The goal is a density of 8.64 g/cm³ for TaNbP2 (Imm2), give or take 0.01 g/cm³. The question is what biaxial strain in the (010) plane gets there. We use PET-OMat-S calculations in UPET to find out. Runs were possible at a fixed set of settings only. These were -1, -0.5, 0, +0.5 and +1 %.

We start at 0 %. The result is 8.69 g/cm³. It is known that stretching a crystal usually lowers its density. With the value too high, the search turns to +1 %. The result there is 8.59 g/cm³. A linear estimate from the last two results points to about +0.50 %. We run the closest setting, +0.5 %, and get 8.64 g/cm³. This is close enough to the target of 8.64 g/cm³. The search stops after three runs.